The band gap of SrTiO3 (P6_3/mmc) is to be brought to 1.59 eV, within 0.01 eV, by a suitable choice of biaxial strain in the (0001) plane. The calculations use PBEsol in VASP. For this question the available settings are 0, +1.2, +2.4 and +3.6 %. No other values can be computed.

A first run is made at +2.4 %. It gives 1.66 eV. This is too high. With only one run, the direction is not yet known, so a second run is made at 0 %. It gives 1.79 eV.

Drawing a straight line through the two latest points puts the target at roughly +3.7 %. At +3.6 %, the nearest available setting, the result is 1.59 eV. This is close enough to the target to fall within the tolerance, and the search finishes with three runs.